# Exercise: matching a band gap within a set of crystals of space group I-4

The task is to find, among 11 crystals of space group I-4, a crystal whose band gap is 1.677 eV within 0.100 eV. Each candidate is computed in turn with PBEsol in VASP. Already available for each candidate is its mean atomic mass, as listed here.

\begin{tabular}{lr}
\hline
candidate & mean atomic mass (u) \\
\hline
Mg4HgTe5 & 94 \\
LuYV2O8 & 41 \\
ZnCuAgSnTe4 & 108 \\
Zr5HfN8 & 53 \\
GaIn2AsN4 & 54 \\
GaAsS4 & 45 \\
La8Sn5Pb & 137 \\
HgAl2Se4 & 81 \\
Ca2SiGeN4 & 30 \\
MgGa2Te4 & 96 \\
NaLiGa2Te4 & 85 \\
\hline
\end{tabular}

Among crystals of space group I-4, earlier results show that the band gap is mostly smaller where the mean atomic mass is higher. This rule guides the search. For Ca2SiGeN4, the first candidate, the result is 3.665 eV. To bring the result down, the search picks a crystal with a higher mean atomic mass: NaLiGa2Te4 (85 u). It gives 1.603 eV. That result matches the target of 1.677 eV, and the search stops after two runs.